### Finding the biaxial strain in the (110) plane that gives MgCd4Ag5 (P4/mmm) the volume per atom we want

Our task is to find the biaxial strain in the (110) plane at which MgCd4Ag5 (P4/mmm) has a volume per atom of 17.97 Å³, within 0.05 Å³. We shall do this by running r2SCAN calculations in VASP. We are limited to a fixed set of settings here, namely -3, -2, -1 and 0 %, so no other values can be chosen.

A first run at 0 % returns 18.59 Å³. At the moment the value is too high. It helps to recall that stretching a crystal usually gives it more volume. Following this, we choose −1 %, and the result is 18.36 Å³. Fitting a straight line to the last two runs puts the target at about −2.7 %. Running at the nearest available setting, −3 %, we obtain 17.87 Å³. The target lies between the results at −3 % and −1 %, so we try −2 %, which lies between them. It gives 18.12 Å³. The settings −3 % and −2 % are neighbours, and the target of 17.97 Å³ lies between their results, but neither result is within the tolerance. The closest is −3 %, with 17.87 Å³. A straight line between the two results would reach the target at about −2.6 %.